The task is to find the biaxial strain in the (0001) plane that gives ZnSnO3 (R32) a minimum direct gap of 2.817 eV. The result may differ from the target by 0.005 eV. Each run uses HSE06@PBE in GPAW. The structures used here were not relaxed with the same method. Their relaxation had been done with PBE. The available settings are limited to -3.6, -2.4, -1.2 and 0 %.

The first setting tried is -3.6 %. The calculation gives 2.929 eV. With the starting setting at the edge of what is available and its result above the target, the search can only proceed in one direction. It moves to -1.2 %, where the calculation returns 2.870 eV. A linear estimate from the last two runs puts the target near +1.0 %. The closest setting that can be used is 0 %. The run there gives 2.819 eV. The result falls inside the tolerance. The search is complete.